### The lattice parameter b of AlBN2 (Amm2) as a function of pressure

I now ask what pressure brings the lattice parameter b of AlBN2 (Amm2) to 2.765 Å, allowing a tolerance of 0.001 Å. To find out, I carried out a series of PBE+D3(BJ) calculations in Quantum ESPRESSO 7.5. Calculations are available only at the following settings: 0, 2, 4 and 6 GPa.

The run at 4 GPa, with which I began, gives 2.758 Å. It is known that pressure usually shortens the lattice parameters. With the current value too low, this points me towards 0 GPa, where the result is 2.773 Å. A straight line through the last two runs reaches the target at about 2.1 GPa. The nearest available setting is 2 GPa, and there I obtain 2.765 Å. With 2.765 Å at 2 GPa, the target is reached, after three runs in all.

Every run mentioned above is listed in the next table, in the sequence in which I carried them out.

\begin{tabular}{lr}
\hline
pressure (GPa) & b (Å) \\
\hline
4 & 2.758 \\
0 & 2.773 \\
2 & 2.765 \\
\hline
\end{tabular}